# Determination of the biaxial strain in the (0001) plane that yields a prescribed mean nearest-neighbour distance in Sn4TeS7 (P3m1)

Calculations with PBE+D3(BJ) in VASP are used to find the biaxial strain in the (0001) plane for which Sn4TeS7 (P3m1) attains a mean nearest-neighbour distance of 2.650 Å, to within 0.002 Å. The settings considered here are restricted to -1.5, 0, +1.5 and +3 %.

Starting at 0 %, the calculation gives 2.620 Å.

It is known that stretching a crystal usually moves its atoms apart. With the current value too low, the calculation was therefore repeated at +1.5 %, which yielded 2.635 Å.

A linear estimate from the last two runs places the target near +3.0 %. The closest setting available is +3 %, and it yields 2.651 Å.

With this value, the target of 2.650 Å is met within the tolerance, so the search was ended after three runs.